Searching crystals of three elements for a chosen effective electron mass

This search goes through 10 crystals of three elements, calculating one effective electron mass at a time with PBEsol in VASP, until one comes within 0.03 mₑ of 0.39 mₑ.

We start from the band gap of each candidate, which earlier calculations have already provided:

| candidate | band gap (eV) |
|---|---|
| NaAuBr2 (R-3m) | 0.705 |
| GaBN2 (R3m) | 2.760 |
| Zn4Te3S (Cc) | 0.869 |
| GaPO4 (I-4) | 4.799 |
| CdPb2Cl6 (P-31m) | 2.171 |
| Na3AgO2 (R-3m) | 1.307 |
| GeC3O8 (C2) | 4.201 |
| NbAsO4 (Pnna) | 2.406 |
| Mg2MnSe3 (Immm) | 0.925 |
| YTaO4 (Cmc2_1) | 3.543 |

Earlier results for crystals of three elements show that those with a larger band gap mostly have a larger effective electron mass. We use this to guide the choice of the next candidate. The search starts with NbAsO4, which gives 1.09 mₑ. Too high. The next choice is NaAuBr2, with a smaller band gap of 0.705 eV, and it yields 0.24 mₑ. Drawing a straight line through the previous two points, the target should be near a band gap of 1.005 eV. The nearest remaining candidate is Mg2MnSe3, at 0.925 eV, which gives 0.38 mₑ. The search ends here, as this crystal matches what we were looking for.